We ask at which biaxial strain in the (10-10) plane the volume per atom of In2O3 (R-3c) reaches 13.36 Å³, within 0.01 Å³. SevenNet-0 calculations in SevenNet 0.13.0 answer this. Calculations are available only at -1, -0.5, 0, +0.5 and +1 %.

We start at 0 %. This gives 13.29 Å³. The current result is too low. It is known that stretching a crystal usually gives it more volume. The search therefore moves to +0.5 %, which gives 13.35 Å³. This value is close enough to 13.36 Å³. The search is complete after two runs.